We want the share of Sn replaced by Hf at which SiGeSn2O8 (I-4) has a band gap of 2.7 eV, to within 0.1 eV. To find it we run PBEsol in GPAW 26.7.0 at several settings. Only 0, 25, 50, 75 and 100 % are available as settings for a run.

A first calculation at 100 % yields 4.5 eV. With the first run at an end of the range and its value too high, there is just one side left to search. Next in line is 75 %, giving 3.1 eV. We moved in the right direction, just not far enough. The next run is at 50 %, further on, and gives 2.7 eV. This is close enough to the target of 2.7 eV, and the search stops after three runs.